Using TASK as run in VASP, calculations are performed for SnS (Pnma) at several values of the biaxial strain in the (001) plane until its band gap lies within 0.010 eV of 1.685 eV. The geometries were taken from an earlier relaxation with r2SCAN. Runs can be carried out only at -1.6, -0.8, 0, +0.8 and +1.6 %, so the answer has to be found among these settings.

As a starting point, a run at 0 % yields 1.778 eV. The value lies above the target. Since one run alone does not indicate the direction to take, a second calculation is done at -0.8 %, which gives 1.713 eV. The change was in the right direction, though too small, and the setting is therefore taken further, to -1.6 %. The result is 1.680 eV. This is within the tolerance, and the search ends here after three runs.